The aim was to find which of 13 crystals that contain gallium has a minimum direct gap of 0.52 eV, within 0.10 eV. Candidates were calculated one after another using PBE in SIESTA. The following table reports, for each candidate, the volume per atom obtained in earlier calculations.

```
candidate             volume per atom (Å³)
YGa2InO6 (P-3m1)                      12.5
Li2AlGaO4 (C2/m)                       8.9
GaBO3 (R-3c)                           9.0
Sc2AlGaO6 (P-6m2)                     11.1
GaInP2 (P-4m2)                        23.9
GaCuSeS (I2_12_12_1)                  21.1
ScZnGaO4 (R3m)                        11.7
Ga4As3P (P-43m)                       23.4
GaInAsP (Cm)                          25.5
GaAlN2 (P-4m2)                        11.3
LiGaSeS (I2_12_12_1)                  22.3
ScGaN2 (P3m1)                         13.3
Ga2O3 (P3_121)                        14.0
```

Among crystals that contain gallium, a larger volume per atom mostly goes with a smaller minimum direct gap, according to earlier results. We use this to guide the search. GaBO3 was calculated first and gave a minimum direct gap of 3.65 eV. With the result above the target, we turned to Ga4As3P, whose volume per atom of 23.4 Å³ is larger. It yielded 0.48 eV. It is therefore the crystal that was looked for. The search required two runs.